Which biaxial strain in the (0001) plane gives Pd6Si2Ge (P-6) a strain normal to the plane of -2.66 %? We accept results within 0.50 %. The calculations use CP2K with PBEsol. We can only run the calculation at -3, -1.5, +1.5 and +3 %. No other settings are available.

Our first calculation is at -1.5 %. It yields 2.47 %. The last run gives a value that is too high. The next setting follows from the fact that a crystal that is stretched in a plane usually gets thinner across it. It is +1.5 %, and it gives -2.55 %. It is within the tolerance. So two runs were enough to reach the target.